## Finding the pressure at which Co4Ni5Cu3 (Pmm2) reaches a target volume per atom

Which pressure gives Co4Ni5Cu3 (Pmm2) a volume per atom of 10.90 Å³, within 0.05 Å³? Runs with EAM in LAMMPS are carried out until this is settled. Runs are available at 0, 5, 10, 15 and 20 GPa and at no other settings.

Starting at 0 GPa, the value comes out as 11.19 Å³. The value obtained so far is too high. Since pressure lowers the volume per atom, the next run uses 5 GPa, which gives 10.89 Å³. Since this is within the tolerance, the search is complete.